## Protocol: selecting one of the crystals of space group C2/m by its Debye temperature

The question is which of 11 crystals of space group C2/m has a Debye temperature of 925.1 K, within 30.0 K. I calculate the Debye temperature for one candidate at a time with PET-MAD-S 1.6+D3(BJ) in UPET 0.3.1.

Known values of the mean nearest-neighbour distance, from earlier calculations, for each candidate:

```
candidate,mean nearest-neighbour distance (Å)
Li2ScBiS4,2.62
Sb2Te2Se,2.89
ZrHfSn2S8,2.55
ScInN2,2.24
Sc5GaN6,2.19
K4AgAuP2,2.85
Sc2Al2GaN5,2.05
Sc4GaN5,2.19
Rb4PdPtC4,2.14
Y2Sc5N7,2.23
RbK5F6,2.63
```

In earlier results for crystals of space group C2/m, the ones with a larger mean nearest-neighbour distance have mostly shown a lower Debye temperature. This guides which candidate I try next. I start with Sb2Te2Se. Its Debye temperature comes out as 178.3 K. With the result below the target, I go to a smaller mean nearest-neighbour distance and calculate Rb4PdPtC4 (2.14 Å). It gives 218.9 K. Too low. The next candidate has a smaller mean nearest-neighbour distance: Sc2Al2GaN5 (2.05 Å). The result is 919.0 K. That matches the target of 925.1 K within the tolerance, and I stop after three runs.